# Finding the share of Sb replaced by P that gives YSb (rock salt) a chosen volume per atom

For YSb (rock salt), the aim is a volume per atom of 28.7 Å³, within 0.3 Å³. The share of Sb replaced by P is varied, and each setting is calculated with PBEsol in Quantum ESPRESSO. Runs can be carried out at 0, 33.3, 66.7 and 100 %, and at no other setting.

At 66.7 %, the first calculation gives 24.1 Å³. The value so far falls short of the target. To find the direction, a second run is made at 0 %, which gives 28.6 Å³. The target of 28.7 Å³ is thus met within the tolerance. The search ends after two runs.